The mean nearest-neighbour distance of crystals of space group Imm2: a search for a given value

The question was which of 14 crystals of space group Imm2 had a mean nearest-neighbour distance of 2.00 Å, within 0.02 Å. The mean nearest-neighbour distance was calculated for one candidate at a time with SevenNet-0 in SevenNet.

The search made use of the mean atomic mass, known for every candidate, as listed in the following table.

| candidate | mean atomic mass (u) |
|---|---|
| NaLaSn2O6 | 49.5 |
| TaMoN2 | 76.2 |
| NbW3Si7Ge | 76.1 |
| TaW3Si7Ge | 83.5 |
| HfTi2CN2 | 52.4 |
| Ag2GeTeS2 | 80.0 |
| IrRu3 | 123.9 |
| Cd3Cu4O7 | 50.2 |
| TaNbCrN3 | 61.3 |
| LaYAl2O6 | 37.8 |
| VW3Si7Ge | 72.6 |
| W3Si5Ge | 85.0 |
| NaLaHf2O6 | 61.5 |
| CaMgTi2O6 | 25.6 |

In selecting candidates, I relied on the trend found earlier for crystals of space group Imm2: those with a higher mean atomic mass mostly showed a larger mean nearest-neighbour distance.

For the first candidate, W3Si5Ge, the calculation gave a mean nearest-neighbour distance of 2.62 Å. This was too high, so a crystal with a lower mean atomic mass was tried next: CaMgTi2O6, with a mean atomic mass of 25.6 u. It gave 1.99 Å. This crystal met the target within the tolerance, which concluded the search after two runs.